# Choice of biaxial strain in the (0001) plane for a target minimum direct gap of ZrSeS (P3m1)

We search for the biaxial strain in the (0001) plane that brings the minimum direct gap of ZrSeS (P3m1) to 2.094 eV, within 0.009 eV, using HSE12s calculations in VASP 6.6.1. The crystal structures were relaxed beforehand with r2SCAN+D3(BJ). Results can be obtained for 0, +1, +2 and +3 %, but not for intermediate or other settings.

Starting at 0 %, the result is 2.124 eV. With the value of the first run too high at the extreme setting, the search can proceed in one direction only. It continues with +2 %, giving 2.019 eV. A linear estimate from the last two runs gives about +0.6 %. The closest setting available is +1 %, which yields 2.094 eV. With the target of 2.094 eV met within tolerance, no further run is needed. The search took three runs.

Summary of all runs in order of execution:

```
strain (%),minimum direct gap (eV)
0,2.124
2,2.019
1,2.094
```